This search concerns ZnGeP2 (I-42d). We want the biaxial strain in the (110) plane at which its minimum direct gap is 2.07 eV, within 0.01 eV. All runs use HSE06 in the unnamed plane-wave code. You can run the calculation at -1, -0.5, 0, +0.5 and +1 %, but at no other setting.

Run 1 is at -1 %. We get 1.94 eV. The first run used the setting at one end of the range, and its value is too low. Only settings on one side are left. The next run uses 0 %. It gives 2.07 eV. That meets the target of 2.07 eV. No more runs are needed.